Among 10 crystals of four elements, we search for one with a Debye temperature of 409.3 K, within 10.0 K, calculating each candidate in turn with MACE-MPA-0 in MACE 0.3.16.

Earlier work has calculated the volume per atom for all candidates. The table lists them.

```
candidate,structure,volume per atom (Å³)
Mg2Ge2Sb3P,C2,29.0
HfSiSn2O8,P-1,10.4
ZrHfTi2N4,Cccm,10.8
SrCaFe4As4,Cmmm,17.4
CoRu3Si2Ge2,Pm,14.0
Ta2Mo2CN,I-4m2,12.7
ScIn3Fe2S8,R-3m,21.5
Ca2CrMoO8,I-4m2,14.9
ZrHf2TiN4,Cm,11.4
NaLa3Au2O6,C2/m,19.8
```

Earlier data on crystals of four elements suggest that the volume per atom and the Debye temperature move apart: a larger volume per atom mostly comes with a lower Debye temperature. The choice of candidates follows this.

We begin with CoRu3Si2Ge2, which gives 469.2 K. That is too high, so we pick a crystal with a larger volume per atom: SrCaFe4As4, with 17.4 Å³. It gives 317.3 K. A linear estimate from the last two results points to a volume per atom near 15.3 Å³. The closest candidate left is Ca2CrMoO8, at 14.9 Å³, which yields 369.2 K. Here the trail runs out. To reach 409.3 K, the crystal should have a volume per atom between 14.0 Å³ and 14.9 Å³, judging by the results so far and the rule that steers the search. None of the remaining candidates lies in that range. The nearest result comes from Ca2CrMoO8, which reaches 369.2 K.